Which pressure gives the target lattice parameter b for NbBiO4 (Cmmm)

The question was at which pressure the lattice parameter b of NbBiO4 (Cmmm) reached 7.06 Å, within 0.01 Å. I answered it with calculations using PBEsol+SOC in the unnamed plane-wave code. Runs were possible at 0, 4, 8, 12 and 16 GPa and at no other settings.

My first run was at 0 GPa. It gave 7.28 Å. The result so far was too high, and pressure usually shortens the lattice parameters. That pointed to 4 GPa as the next setting, which gave 7.20 Å. Drawing a straight line through the last two results put the target at roughly 11.0 GPa, so I ran the closest available setting, 12 GPa. It gave 7.06 Å. That matched the target of 7.06 Å within the tolerance, so I stopped.